The question for AlCuO2 (R-3m) is which biaxial strain in the (0001) plane gives a maximum zone-centre phonon frequency without LO shift of 934.1 cm⁻¹ within 0.8 cm⁻¹. Runs with rigid-ion Morse in LAMMPS settle it. The setting can take the values -0.5, 0, +0.5 and +1 %, and runs at intermediate settings are not possible.

Starting from 0 %, the calculation returns 944.4 cm⁻¹. Too high, but a single run does not tell us the direction. At +0.5 % the result is 939.4 cm⁻¹. The straight line through the last two results meets the target at roughly +1.03 %. Running at the nearest setting, +1 %, gives 934.4 cm⁻¹. This is within the tolerance, so the search stops here.